Search among films with (11-20) faces for a wanted ionisation energy

The question was which of 14 films with (11-20) faces would give an ionisation energy of 3.6 eV, with a tolerance of 0.1 eV. Candidates were calculated one after the other with LDA in VASP. All structures used here had first been relaxed with r2SCAN. Before the search began, we collected the band gap of each candidate from earlier calculations, as shown in the table.

| candidate | crystal structure | film | band gap (eV) |
|---|---|---|---|
| HgGeS(11-20) | P3m1 | 8.9 Å | 0.605 |
| B2PN(11-20) | R3m | 8.7 Å | 0.193 |
| Ba2Li2CS(11-20) | P-6m2 | 8.3 Å | 0.151 |
| AlGaSbAs(11-20) | P3m1 | 8.4 Å | 1.022 |
| Na2PdC2(11-20) | P-3m1 | 6.7 Å | 0.559 |
| SrCuAs(11-20) | P6_3/mmc | 8.4 Å | 0.465 |
| KBiS2(11-20) | R-3m | 8.2 Å | 1.952 |
| Al3InBAs5(11-20) | R3m | 3.9 Å | 1.467 |
| CdHgTeSe(11-20) | P3m1 | 6.8 Å | 1.189 |
| GaAlAs2(11-20) | P3m1 | 16.0 Å | 1.061 |
| Li2S(11-20) | P6_3/mmc | 5.8 Å | 2.862 |
| GaCuO2(11-20) | R-3m | 8.9 Å | 0.765 |
| AlGa4As5(11-20) | R3m | 8.1 Å | 0.963 |
| Si3Ge4C(11-20) | P3m1 | 3.7 Å | 0.695 |

Previous results for films with (11-20) faces pointed to a higher ionisation energy in those with a larger band gap, and this served as the guide for the search.

The first candidate was HgGeS(11-20), whose ionisation energy came out at 5.3 eV.

That was too high, so a crystal with a smaller band gap came next: Ba2Li2CS(11-20), whose band gap was 0.151 eV. It gave 2.4 eV.

Drawing a straight line through the last two results gave a band gap of about 0.339 eV for the target. We chose SrCuAs(11-20), whose band gap of 0.465 eV was nearest among those left, and obtained 3.7 eV.

That result matched 3.6 eV within the tolerance, so the search stopped after three runs.